Using VASP 6.6.1 with PBE, we search for the biaxial strain in the (100) plane at which the density of LaNdCo10 (Pmmm) equals 8.57 g/cm³ within 0.01 g/cm³. The set of available settings is limited to -1.5, -1, -0.5 and 0 %.

The first calculation is made at 0 % and gives 8.46 g/cm³.
Our value is too low. It is known that stretching a crystal usually lowers its density, so the search continues with -0.5 %. This gives 8.51 g/cm³.
A straight line through the last two runs reaches the target at about -1.10 %. The nearest available setting is -1 %, which gives 8.56 g/cm³.
This result is close enough to the target, so no further runs are needed.